**Finding the share of S replaced by Se at which AlAgS2 (P3m1) reaches a given lattice parameter a**

Using VASP 6.6.1 and SCAN+rVV10, we sought the share of S replaced by Se at which the lattice parameter a of AlAgS2 (P3m1) comes to 3.508 Å, with a tolerance of 0.002 Å. The calculations are limited to 0, 5.56, 12.5 and 25 %.

At 12.5 %, the starting value is 3.521 Å.

The value is too high. With only one point, the direction is unclear, so we try 5.56 %, which gives 3.508 Å.

That matches 3.508 Å within tolerance, so the search stops here, after two runs.